### Screening crystals that contain barium by density of states near the Fermi level

Search across 9 crystals that contain barium. Target density of states near the Fermi level: 0.277 states/eV per atom ± 0.020 states/eV per atom. Each candidate is run with PBEsol in GPAW 26.7.0.

Volume per atom of the candidates, from earlier calculations:

| candidate | volume per atom (Å³) |
|---|---|
| BaPbO3 (cubic perovskite) | 15.7 |
| Ba2Hf2P3Cl3 (P-6m2) | 23.8 |
| Ba3NaN (P6_3/mmc) | 41.5 |
| Ba2VFeO6 (Pmm2) | 12.4 |
| BaSrTiNbO6 (F-43m) | 12.7 |
| BaSrTa2O6 (Amm2) | 13.3 |
| BaFe2SbP (I4mm) | 20.0 |
| BaPbBi2 (P4/mmm) | 32.5 |
| BaNa2IN (P4/mmm) | 25.8 |

Earlier results for crystals that contain barium show that a larger volume per atom mostly comes with a higher density of states near the Fermi level. This guides the choice of candidate.

Run 1, BaPbBi2: 0.666 states/eV per atom. The result is above target, so BaPbO3, with a smaller volume per atom of 15.7 Å³, is next. It gives 0.353 states/eV per atom. This is too high, so a crystal with a smaller volume per atom comes next: Ba2VFeO6, whose volume per atom is 12.4 Å³. It gives 0.281 states/eV per atom. That matches the target of 0.277 states/eV per atom, so this crystal is the answer. Search closed after three runs.